We want to find the biaxial strain in the (100) plane at which Ti2TaWSi4 (Pmm2) has a strain normal to the plane of −2.693 %, allowing a tolerance of 0.300 %. The calculations use PBEsol in VASP. The available settings for this search are -2, -1, +1 and +2 %, so the answer has to be taken from these alone.

We begin at +1 %, which yields −1.185 %. With the value too high, the choice of the next setting follows from the fact that a crystal that is stretched in a plane usually gets thinner across it. Accordingly, +2 % is tried next, and it yields −2.738 %. The result is close enough to the target of −2.693 %, and the search stops after two runs.